The question is which of 8 crystals that contain nitrogen has a Debye temperature of 672.41 K, within 20.00 K. The Debye temperature is calculated one candidate at a time with PET-OMat-S in UPET.

Earlier calculations give the volume per atom for every candidate. The following table lists them.

| candidate | volume per atom (Å³) |
|---|---|
| ZrHfV2N4 (Cmmm) | 10.6 |
| AlWCN (P3m1) | 11.9 |
| HfNb2WN4 (P2/m) | 11.0 |
| Zr2HfN3 (P6_3/mmc) | 12.0 |
| Sc2AlGa2N5 (R3m) | 10.2 |
| In3P2N (P3m1) | 22.8 |
| YSc5N6 (C2/m) | 12.1 |
| Ti3V3C2N4 (C2/m) | 9.4 |

Earlier results indicate a rule for crystals that contain nitrogen. Those with a larger volume per atom mostly show a lower Debye temperature. The search relies on this rule. First, ZrHfV2N4 is calculated. The result is 605.33 K. The value is below the target. The next candidate needs a smaller volume per atom. Ti3V3C2N4 has 9.4 Å³ and gives 806.09 K. From a linear estimate through the last two points, the target lies at a volume per atom of about 10.2 Å³. Sc2AlGa2N5, at 10.2 Å³, comes closest and returns 684.22 K. This crystal meets the requirement. The search ends after three runs.